## Screening of crystals of space group Aem2 for a target band gap

Among 10 crystals of space group Aem2, a crystal with a band gap of 0.7 eV, within 0.1 eV, is sought. Candidates are calculated one after the other with PBEsol in VASP.

For all candidates, the mean atomic mass is known in advance. The values are given in the following table.

```
candidate   mean atomic mass (u)
GaInHgSe4                  100.1
Cu2HgSnTe4                 119.6
Zn2AlCuTe4                  91.5
SrHfBi2Sb2                 154.6
CdCu2SnSe4                  84.3
GaInHgTe4                  127.9
GaInHgS4                    73.3
In2CdSe4                    94.0
Ga2HgS4                     66.9
ZnCu2GeS4                   49.2
```

Among crystals of space group Aem2, a higher mean atomic mass has mostly been found together with a smaller band gap in earlier results. The choice of the next candidate is guided by this.

A first calculation was made for Zn2AlCuTe4, giving 0.9 eV. The last result lies above the target, which points to a crystal with a higher mean atomic mass. GaInHgSe4, at 100.1 u, produces 0.2 eV. A straight line through the last two results puts the target at a mean atomic mass of about 94.0 u. Of the remaining candidates, In2CdSe4 comes nearest (94.0 u), and it gave 0.7 eV. The target of 0.7 eV is met by this crystal, so the search is ended here.